**Finding the share of Co replaced by Ni at which FeCoSn2 (P6/mmm) reaches a target density of states near the Fermi level**

Using VASP 6.6.1 with PBE, we search for the share of Co replaced by Ni that gives FeCoSn2 (P6/mmm) a density of states near the Fermi level of 0.727 states/eV per atom, accepting any result within 0.002 states/eV per atom of this value. Runs are available at 0, 33.3, 66.7 and 100 % and at no other setting.

A first calculation at 33.3 % gives a value of 0.736 states/eV per atom. The first value is above the target, and to learn which direction to take, we perform a second run at 0 %, where the result is 0.860 states/eV per atom. The direction of the last step proved wrong, so a run on the other side, at 100 %, follows. It gives 0.723 states/eV per atom.

The target is enclosed by the values at 33.3 % and 100 %. A run at the intermediate setting 66.7 % gives 0.728 states/eV per atom. The result therefore agrees with the target of 0.727 states/eV per atom within the tolerance, and no further runs are needed. From interpolation between the runs, a value of exactly 0.727 states/eV per atom corresponds to a setting of about 73.4 %.